Search over the strain along [001] under uniaxial stress for FeS2 (Pnnm), target band gap 0.84 eV, tolerance 0.01 eV. Method PBE, program VASP. Runs can be set up at -0.8, 0, +0.8 and +1.6 %. Intermediate settings are not possible.

At -0.8 % the first run gives 0.80 eV.

The starting setting was the end of the available range, and its value was too low. The search can move in one direction only. Next: +0.8 %, giving 0.88 eV.

Straight-line estimate: 0.00 %. Next run at the nearest available setting, 0 %. Result 0.84 eV.

That meets the target 0.84 eV within tolerance. Search stopped after three runs.

Below is a list of each run from first to last.

| strain (%) | band gap (eV) |
|---|---|
| -0.8 | 0.80 |
| 0.8 | 0.88 |
| 0 | 0.84 |